Which pressure gives CuPt (R-3m) a lattice parameter a of 2.685 Å? We accept any result within 0.003 Å. To find out, we run PBEsol calculations in VASP 6.6.1. Keep in mind that only a few settings are available. They are 0, 5, 10, 15 and 20 GPa.

The first run is at 0 GPa. It gives 2.704 Å. The current value is too high. Here the physics helps, since pressure usually shortens the lattice parameters. The next setting is therefore 10 GPa. It gives 2.671 Å. A straight line through the two latest points crosses the target at roughly 5.8 GPa. So we go to 5 GPa, the nearest setting. This gives 2.687 Å. This value lies within the tolerance. The search ends after three runs.